### The maximum zone-centre vibration frequency of Co5Cu (Cm) as a function of share of Co replaced by Ni

I now ask what share of Co replaced by Ni brings the maximum zone-centre vibration frequency of Co5Cu (Cm) to 306.4 cm⁻¹, allowing a tolerance of 0.6 cm⁻¹. To find out, I carried out a series of EAM calculations in LAMMPS. Calculations are available only at the following settings: 0, 20, 60, 80 and 100 %.

The run at 0 %, with which I began, gives 313.7 cm⁻¹. I began at one end of the range of settings, and the result there was too high. All remaining candidates lie on the opposite side, so the second run uses 20 %. It gives 311.5 cm⁻¹. A linear estimate from the last two results places the target near 66 %. I therefore ran at 60 %, the closest setting available, which gives 306.7 cm⁻¹. With this result inside the tolerance, no further runs are needed. The search took three runs.

Every run mentioned above is listed in the next table, in the sequence in which I carried them out.

| share replaced (%) | max. vibration at Γ (cm⁻¹) |
|---|---|
| 0 | 313.7 |
| 20 | 311.5 |
| 60 | 306.7 |